For Si2N2O (Cmc2_1), the biaxial strain in the (001) plane is varied until the mean nearest-neighbour distance comes within 0.001 Å of 1.679 Å, with each setting calculated in the unnamed code at the PBEsol level. Runs are possible at the following settings only: 0, +1, +2 and +3 %.

The search is started at +3 %, where 1.685 Å is found. Because stretching a crystal usually moves its atoms apart and the current value is too high, +1 % is chosen for the next run. It yields 1.674 Å.

From a linear estimate based on the last two results, the target is expected near +1.9 %. The closest setting that can be used is +2 %, where 1.679 Å is obtained. The target is thereby met within the tolerance, so no further runs are made.

The table below lists each run described above, in the order of execution.

```
strain (%)  mean nearest-neighbour distance (Å)
3                                         1.685
1                                         1.674
2                                         1.679
```